MoSeS (P6_3mc): solving for the biaxial strain in the (0001) plane that yields a given density

This search looks for the biaxial strain in the (0001) plane that brings the density of MoSeS (P6_3mc) to 6.20 g/cm³ within 0.01 g/cm³, using Quantum ESPRESSO 7.5 with LDA. The settings available for a run are 0, +0.75, +1.5 and +2.25 %, and nothing in between.

At +0.75 %, the first calculation comes out at 6.27 g/cm³. The result so far is too high. Since stretching a crystal usually lowers its density, the next run moves to +2.25 %, which gives 6.13 g/cm³.

Drawing a straight line through the last two points puts the target near +1.50 %. We run at +1.5 %, the closest setting we can use, and get 6.20 g/cm³. This meets the target within the tolerance. The search took three runs in total.